This section finds the pressure giving BP (zinc blende) a mean nearest-neighbour distance of 1.89 Å, within 0.01 Å, using SevenNet-l3i5+D3(BJ) calculations in SevenNet 0.13.0. The data set contains runs at 0, 5, 10 and 20 GPa and at no other settings.

The first run, at 0 GPa, gives 1.95 Å.

Value so far: too high. Physically, pressure usually brings the atoms closer together. The search therefore moves to 5 GPa, with the result 1.93 Å.

The value moved toward the target but did not reach it, so 20 GPa is tried next. It gives 1.89 Å.

This value meets the target within the tolerance, and the search is finished after three runs.